Hunting through crystals of space group Pm that contain sulfur for a target mean nearest-neighbour distance

I had 12 crystals of space group Pm that contain sulfur and wanted one with a mean nearest-neighbour distance of 2.71 Å, give or take 0.02 Å. Using optB86b-vdW in VASP 6.6.1, I calculated the mean nearest-neighbour distance for one candidate after another.

The table gives the mean atomic mass of each candidate, which I knew beforehand:

```json
[
  {"candidate": "Sn4TeSeS2", "mean atomic mass (u)": 93.2},
  {"candidate": "Zn3HgTeSe2S", "mean atomic mass (u)": 89.3},
  {"candidate": "TiPtSe2S2", "mean atomic mass (u)": 77.5},
  {"candidate": "Pb4TeSeS2", "mean atomic mass (u)": 137.4},
  {"candidate": "ZrTiS6", "mean atomic mass (u)": 41.4},
  {"candidate": "Ge4TeSeSO", "mean atomic mass (u)": 68.1},
  {"candidate": "Zn3GeTeSe2S", "mean atomic mass (u)": 73.3},
  {"candidate": "Sn2Se3S", "mean atomic mass (u)": 84.4},
  {"candidate": "LiAuH2S2", "mean atomic mass (u)": 45.0},
  {"candidate": "ZrPtSe2S2", "mean atomic mass (u)": 84.7},
  {"candidate": "Zn3PbTeSe2S", "mean atomic mass (u)": 90.1},
  {"candidate": "MgZn3TeSe2S", "mean atomic mass (u)": 67.3}
]
```

Earlier results for crystals of space group Pm that contain sulfur show that those with a higher mean atomic mass mostly have a larger mean nearest-neighbour distance, and I used this to guide my choice.

1. The search opens with Sn2Se3S, whose mean nearest-neighbour distance turns out to be 2.68 Å.
2. The result is below the target, so I picked Zn3HgTeSe2S, whose mean atomic mass is higher at 89.3 u. It gives 2.48 Å.
3. The result for Zn3HgTeSe2S moved away from the target, against the rule of thumb, so the mean atomic mass is not all that counts. I carried on with the search. Falling short of the target, I turned to a crystal with a higher mean atomic mass, Sn4TeSeS2 at 93.2 u. It gives 2.71 Å.

That value is what I was looking for, so the search ends with this crystal.